Finding the shear strain between [001] and [110] that gives TiCoAs (half-Heusler) a target maximum zone-centre phonon frequency without LO shift

For TiCoAs (half-Heusler), the shear strain between [001] and [110] is varied until the maximum zone-centre phonon frequency without LO shift comes to 300.8 cm⁻¹ within 0.5 cm⁻¹. Runs use VASP with PBEsol. The available settings are 0, +1.5, +3 and +4.5 %. Runs at other settings are not possible.

Run 1 at +1.5 %: 297.4 cm⁻¹.

The result lies below the target, and a single run gives no direction. The run at +4.5 % gives 304.3 cm⁻¹.

A straight line through the last two runs reaches the target at about +3.0 %. The nearest available setting, +3 %, gives 300.9 cm⁻¹.

This is within the tolerance, so the search ends.